**Finding a target band gap among crystals that contain fluorine**

This search goes through 10 crystals that contain fluorine to find one with a band gap of 3.65 eV within 0.20 eV. Candidates are calculated one by one using r2SCAN in the unnamed code.

Here are the formation energies of the candidates, all from earlier calculations.

```
candidate    structure  formation energy (eV/atom)
Al2TlAgF8       I4/mmm                       −3.08
La2HSe2F         P-6m2                       −2.55
Ag2F         CdI2 type                       −0.85
Cs2LiLaF6        Fm-3m                       −3.54
CaZnBiF         P4/nmm                       −1.77
TiMnF6             R-3                       −3.42
BaCa3Cl4F4        I4mm                       −3.51
Sr2Li2SeSF2       P4mm                       −2.76
RbBiF6             R-3                       −2.40
AgBF4             Cmcm                       −2.51
```

The choice is guided by what earlier results show for crystals that contain fluorine: where the formation energy is higher, the band gap is mostly smaller.

For CaZnBiF, the first crystal we try, the result is 0.48 eV. Since the result is too low, the next candidate should have a lower formation energy. We take Al2TlAgF8 (−3.08 eV/atom) and get 3.49 eV. With this result, the crystal we were after has been found.